Sought: the biaxial strain in the (0001) plane that gives C (P6_3/mmc) an elastic constant C44 of 13.79 GPa ± 0.40 GPa. Method: rev-vdW-DF2. Program: Quantum ESPRESSO 7.5. Calculations are available only at 0, +0.5, +1 and +1.5 %.

An initial calculation at 0 % gives 5.11 GPa. The value from the first run, taken at the outermost setting, was too low. This left one side of the range open, and +1 % was tried next, with the result 10.98 GPa. A straight line through the last two results puts the target near +1.48 %. At +1.5 %, the nearest setting available, the value is 13.63 GPa. This meets the target within the tolerance. No further runs were made.